**Dependence of the volume per atom of Sc2Al3Pd3 (P-4m2) on biaxial strain in the (001) plane**

A search was made for the biaxial strain in the (001) plane that brought the volume per atom of Sc2Al3Pd3 (P-4m2) to 16.17 Å³, within 0.02 Å³, using calculations with PBEsol in the unnamed code. Only the settings 0, +0.75, +1.5 and +2.25 % were accessible to the calculations.

At 0 %, the initial calculation yielded 16.13 Å³. The current value was too low, and because stretching a crystal usually gives it more volume, the search turned to the side this implied. At +1.5 % the result was 16.31 Å³. The results at 0 % and +1.5 % bracketed the target. A run at +0.75 %, which lay between them, gave 16.23 Å³. The search ended without a setting inside the tolerance. Results at the adjacent settings 0 % and +0.75 % bracketed the target of 16.17 Å³, with 0 % the closer at 16.13 Å³. Interpolating linearly, the target would have been reached at roughly +0.30 %.